Adjusting the biaxial strain in the (0001) plane to set the effective electron mass of Li2ZrN2 (P-3m1)

We determine, through calculations with PBEsol in Quantum ESPRESSO, the biaxial strain in the (0001) plane at which the effective electron mass of Li2ZrN2 (P-3m1) equals 0.71 mₑ within 0.01 mₑ. Runs were possible at -1.6, -0.8, 0, +0.8 and +1.6 % and at no other settings, which limits the question to these points.

At +1.6 %, the initial run gives 0.81 mₑ.

With the first run at a limit of the range and its value too high, the search could move in one direction only. It turned next to 0 %, and the result was 0.71 mₑ.

The result falls within the tolerance, which ends the search after two runs.